# Screening crystals that contain silicon for a given density

Among 11 crystals that contain silicon, one is sought whose density equals 2.309 g/cm³ within 0.200 g/cm³. Each candidate is calculated in turn with PBE in VASP 6.6.1. Each candidate's mean atomic mass is known beforehand and appears in the following table.

| candidate | mean atomic mass (u) |
|---|---|
| Si3SnO8 (Cmmm) | 27.6 |
| SiSb (zinc blende) | 74.9 |
| Si3Te (Cu3Au type) | 53.0 |
| TiSi2 (P-6m2) | 34.7 |
| ScSi2 (cubic Laves) | 33.7 |
| Al2Si (Cmmm) | 27.3 |
| Si5Te (Cmmm) | 44.7 |
| Ti2TaSi3 (P6/mmm) | 60.2 |
| Hf3Si2F (P-6m2) | 101.8 |
| Ti3PdSi (P4/mmm) | 55.6 |
| Al2Si (P4_2/mmc) | 27.3 |

Earlier results for crystals that contain silicon indicate that the mean atomic mass and the density mostly rise together. Candidates with a higher mean atomic mass are therefore expected to have a higher density. The calculation for Si5Te, the first candidate, gives 3.418 g/cm³. Because the last result is too high, the search moves to a crystal with a lower mean atomic mass, namely TiSi2 (34.7 u). The result is 3.854 g/cm³. The calculation for TiSi2 does not follow the expected trend and takes the result further from the target. This indicates that more than the mean atomic mass is involved, and the search carries on. Because the last result is too high, the search moves to a crystal with a lower mean atomic mass, namely Al2Si (Cmmm) (27.3 u). The result is 2.475 g/cm³. The target is reached with Al2Si (Cmmm), at 2.475 g/cm³. In total, three runs were needed.